Finding the biaxial strain in the (0001) plane that gives Cd4Te3Se (P3m1) a chosen strain normal to the plane

Which biaxial strain in the (0001) plane gives Cd4Te3Se (P3m1) a strain normal to the plane of 1.560 %, within 0.200 %? Runs with PBE in CP2K settle it. Runs are possible only at the following settings: -2, -1, +1 and +2 %.

At -1 % the result is 0.764 %.

The current value is too low. It is known that a crystal that is stretched in a plane usually gets thinner across it. This points to -2 %, and the run there gives 1.539 %.

The result lies within the tolerance, so no further run is needed.